The search covers 11 crystals that contain titanium. Target: a Debye temperature of 367 K, within 10 K. Each candidate is calculated in turn, with PBEsol in the unnamed code. Each candidate's mean atomic mass is listed below. No calculation is needed for it.

| candidate | mean atomic mass (u) |
|---|---|
| Ti6C5 (C2/m) | 31.6 |
| TiTaCN (Pmm2) | 63.7 |
| TiGa (P4/mmm) | 58.8 |
| Ti5Ru4W (P4/mmm) | 82.7 |
| Ba3TiSn2O9 (P-3m1) | 56.1 |
| HfTi3Al2C2 (P3m1) | 50.0 |
| Ti2InW (P4/mmm) | 98.6 |
| TiTaW2 (P4mm) | 149.1 |
| TiTa (Cmmm) | 114.4 |
| TiAl5AgMo (P4/mmm) | 48.3 |
| Zr2HfTiN4 (P4/mmm) | 58.1 |

Earlier results for crystals that contain titanium show a trend. Those with a higher mean atomic mass mostly have a lower Debye temperature. This guides the choice.

The search starts with Zr2HfTiN4. The result is 656 K. Too high. TiTa, with a higher mean atomic mass of 114.4 u, comes next. It yields 256 K. The linear estimate calls for a mean atomic mass near 98.8 u. The closest remaining candidate is Ti2InW, with 98.6 u. The result is 352 K. A straight line through the last two results points to a mean atomic mass of roughly 96.1 u. Among those left, Ti5Ru4W is nearest with 82.7 u. Its result is 458 K. The search is complete, with four runs made in total. It did not find the wanted crystal. Its mean atomic mass should be between 82.7 u and 98.6 u, judging by the results and the search rule. The untried candidates all lie outside that range. Ti2InW's result of 352 K was the closest.